# Picking one of the crystals of space group P-6m2 that contain hafnium by its elastic constant C12

The aim is to find, among 10 crystals of space group P-6m2 that contain hafnium, one with an elastic constant C12 of 69.7 GPa, to within 5.0 GPa. Candidates are calculated one after another with PBEsol, using VASP. From previous calculations, the formation energies of the candidates are:

```
candidate,formation energy (eV/atom)
HfTaAlC,-0.679
ZrHf5,0.015
YZrHf2,0.079
ZrHf3N4,-1.945
HfW5N6,-0.373
Zr3Hf,-0.001
ZrHfC2,-0.813
Zr2HfNbN4,-1.772
KHfPBr2,-1.209
HfVN2,-1.458
```

For crystals of space group P-6m2 that contain hafnium, earlier results suggest that formation energy and elastic constant C12 move in opposite directions: a higher formation energy usually means a lower elastic constant C12. This is how the candidates are chosen.

First calculated: ZrHfC2, giving 130.0 GPa. The result is too high. We move to a crystal with a higher formation energy, Zr3Hf (−0.001 eV/atom), which gives 71.9 GPa. That matches the target 69.7 GPa within the tolerance, and the search ends after two runs.